To find a crystal with a maximum zone-centre phonon frequency without LO shift of 529.95 cm⁻¹, within 10.00 cm⁻¹, among 10 crystals of three elements, the candidates are calculated successively with MACE-MPA-0 in MACE. The following table lists the candidates together with their known mean atomic mass.

```
candidate           mean atomic mass (u)
NbNi2Si2 (I4/mmm)                  53.29
Ga3InB (Pm-3m)                     66.96
In3AsP2 (P3m1)                     80.22
GaInSe3 (P6_3/mmc)                 84.29
Al2GaSb3 (I-4m2)                   81.49
In2CuAg (Pmm2)                    100.26
Nb5C2N3 (R-3m)                     53.06
NbRuO4 (Cmmm)                      43.00
Ta3WC4 (Pm-3m)                     96.84
Mg3B2S6 (Pnnm)                     26.08
```

Among crystals of three elements, a higher mean atomic mass has in earlier results mostly gone together with a lower maximum zone-centre phonon frequency without LO shift. The search draws on this tendency.

Ta3WC4 is calculated first and gives 505.60 cm⁻¹.

Being too low, this value points to a crystal with a lower mean atomic mass. Al2GaSb3, with 81.49 u, is calculated next and gives 292.04 cm⁻¹.

The result for Al2GaSb3 has moved away from the target, contrary to the rule of thumb, which indicates that the mean atomic mass is not the only factor involved. The search nonetheless continues. Being too low, this value points to a crystal with a lower mean atomic mass. Nb5C2N3, with 53.06 u, is calculated next and gives 533.14 cm⁻¹.

Accordingly, this is the crystal that was looked for, and no further candidates need be examined.